For ScGaO3 (R32), we search for the pressure that gives a volume per atom of 10.25 Å³ within 0.03 Å³. The calculations use PBEsol+D3(BJ) in the unnamed plane-wave code. Only the settings 0, 4, 8 and 16 GPa are open to calculation.

Our first run uses 16 GPa and returns 9.78 Å³. The value so far is too low. Since pressure lowers the volume per atom, the next run moves to 8 GPa, which gives 10.10 Å³. A straight line through the two latest results crosses the target near 4.2 GPa. We therefore calculate at 4 GPa, the nearest setting, and get 10.27 Å³. This is close enough to the target of 10.25 Å³, which ends the search after three runs.